The goal is an effective hole mass of 2.848 mₑ, within 0.200 mₑ. The candidates are 10 crystals of space group C2/c. We compute them one by one using PBEsol in Quantum ESPRESSO.

Here is the band gap of each candidate. We know these from earlier calculations.

```
candidate,band gap (eV)
CaSn2O5,1.623
MgSe2O5,3.275
PdAs2,0.316
NbAlO4,2.651
AlAuO3,1.272
InCuW2O8,0.688
Ta2O5,3.142
MgZnSi2O6,4.050
Sc3GaN4,0.601
GaCuSi2O6,2.075
```

Among crystals of space group C2/c, earlier results link the two properties. A larger band gap mostly comes with a larger effective hole mass. That guides the next choice.

First up is MgZnSi2O6, which gives 4.848 mₑ. That is too high. So we want a crystal whose band gap is smaller. We take GaCuSi2O6, with a band gap of 2.075 eV. It gives 4.843 mₑ. The value is above the target. Next comes a crystal with a smaller band gap: Sc3GaN4, at 0.601 eV. Its result is 0.491 mₑ. Fit a line through the two latest results. It suggests a band gap of roughly 1.399 eV. Among the rest, AlAuO3 is closest with 1.272 eV. That gives 1.702 mₑ. The last two results define a straight line. That line reaches the target near a band gap of 1.907 eV. So we take CaSn2O5, at 1.623 eV, and get 2.205 mₑ. Look at the window first. By our rule and the results, the band gap we want sits between 1.623 eV and 2.075 eV. Now look at what is left to try. Nothing untried lands between those two values. The nearest result came from CaSn2O5, with 2.205 mₑ.